Selection among films with (11-20) faces that contain oxygen by electron affinity

Among 14 films with (11-20) faces that contain oxygen, one with an electron affinity of 4.211 eV, within 0.200 eV, was searched for by calculating candidates one by one with PBEsol in VASP. Values of the band gap from earlier calculations are available for all candidates and are collected in the table below.

| candidate | crystal structure | film | band gap (eV) |
|---|---|---|---|
| SrCa3O4(11-20) | R-3m | 3.4 Å | 2.3 |
| MgZn3O4(11-20) | R3m | 6.4 Å | 1.7 |
| La2ScAlO6(11-20) | R-3 | 11.1 Å | 3.8 |
| KIO3(11-20) | R3m | 9.2 Å | 2.9 |
| La3YO6(11-20) | P3m1 | 5.8 Å | 2.5 |
| AlGaIn2O6(11-20) | R-3 | 7.9 Å | 1.4 |
| Y2SO2(11-20) | P-3m1 | 5.6 Å | 2.1 |
| MgZnCd2O4(11-20) | P3m1 | 8.5 Å | 0.8 |
| GaAgO2(11-20) | P3m1 | 7.8 Å | 0.8 |
| PbSbAsO6(11-20) | P312 | 7.7 Å | 2.5 |
| GaSiO3(11-20) | P-31m | 7.0 Å | 3.2 |
| BaMgC2O6(11-20) | R-3m | 5.0 Å | 4.1 |
| InAgGe2O6(11-20) | R-3 | 5.2 Å | 0.9 |
| LaLuY2O6(11-20) | P3m1 | 3.7 Å | 2.9 |

The choice of the next candidate was based on earlier results for films with (11-20) faces that contain oxygen, in which a larger band gap mostly accompanies a smaller electron affinity.

We began with LaLuY2O6(11-20), whose electron affinity comes out as 1.708 eV.

Being too low, the value calls for a smaller band gap. For InAgGe2O6(11-20), with 0.9 eV, the result is 4.844 eV.

Following the linear estimate of about 1.3 eV for the band gap, the next candidate was AlGaIn2O6(11-20) (1.4 eV), which yields 5.154 eV.

For AlGaIn2O6(11-20), the value departs from the target despite the rule of thumb, showing that the band gap is not all that matters. We proceeded with the search. With the value above the target, we turned to Y2SO2(11-20), whose band gap is larger at 2.1 eV, giving 2.139 eV.

From the last two results, a straight line meets the target at a band gap of roughly 1.6 eV. Among those left, MgZn3O4(11-20) is nearest with 1.7 eV, and its result is 4.087 eV.

This crystal is therefore the one sought, and the search ended after five runs.